One by one, 13 films with (100) faces can be calculated with PBE in VASP 6.6.1. The question is which of them has a minimum direct gap of 0.776 eV, within 0.100 eV. The table shows the mean nearest-neighbour distance for every candidate, taken from earlier calculations.

| candidate | crystal structure | film | mean nearest-neighbour distance (Å) |
|---|---|---|---|
| Si3Pb2C5(100) | C2 | 15.0 Å | 1.9316 |
| HfTiO4(100) | C2/m | 10.2 Å | 1.9525 |
| Sr2ZrTiO6(100) | I4/m | 5.7 Å | 2.0270 |
| Mg3Zn2Cd3O8(100) | – | 8 Å, Cd at the surface | 2.1220 |
| MgPbO2(100) | P4/nmm | 6.4 Å | 2.0729 |
| Al3Ga2As5(100) | Imm2 | 4.1 Å | 2.4192 |
| Zn3Cd2TeSe4(100) | Imm2 | 6.3 Å | 2.5286 |
| MgZnF4(100) | Cmmm | 16.8 Å | 2.0061 |
| SnSiO4(100) | P2_1 | 4.6 Å | 1.6980 |
| In5Sb2As3(100) | Imm2 | 6.8 Å | 2.7116 |
| Zn4CdTe4S(100) | Imm2 | 4.3 Å | 2.4987 |
| ZrHfS4(100) | I-4m2 | 10.1 Å | 2.4401 |
| ZrHfO4(100) | Pmmn | 3.6 Å | 1.9926 |

The search is guided by earlier results for films with (100) faces, in which a larger mean nearest-neighbour distance usually came with a smaller minimum direct gap. First up is MgZnF4(100), which gives 4.388 eV. That is too high, so the next candidate should have a larger mean nearest-neighbour distance: In5Sb2As3(100), at 2.7116 Å. It gives 0.649 eV. Since the result is too low, the search turns to Zn4CdTe4S(100), whose mean nearest-neighbour distance is smaller at 2.4987 Å. Its result is 2.289 eV. The result is too high. Aiming lower, we pick a candidate with a larger mean nearest-neighbour distance, namely Zn3Cd2TeSe4(100) with 2.5286 Å, and obtain 1.472 eV. With a target of 0.776 eV, the search comes up empty. Judging by the results and the rule that shaped the search, a suitable crystal would need a mean nearest-neighbour distance between 2.5286 Å and 2.7116 Å. Among the candidates not yet tried, none lies in that band. The nearest result remains that of In5Sb2As3(100), at 0.649 eV.